**Finding the biaxial strain in the (100) plane that gives Mg2Cu2SiGeO8 (Imm2) a chosen mean nearest-neighbour distance**

The question here is at which biaxial strain in the (100) plane the mean nearest-neighbour distance of Mg2Cu2SiGeO8 (Imm2) comes to 1.8464 Å, to within 0.0010 Å. Calculations with MACE-MPA-0 in MACE are used to find it. Only the following settings can be computed: 0, +1.2, +2.4 and +3.6 %.

Our starting point is 0 %. There the result is 1.8221 Å.
The result is too low. Physics helps with the next choice here: stretching a crystal usually moves its atoms apart. Following this, we move to +1.2 %, which gives 1.8313 Å.
Fitting a straight line to the last two points, we expect the target at roughly +3.2 %. The closest available choice, +3.6 %, yields 1.8467 Å.
This is within the tolerance, so the search ends here.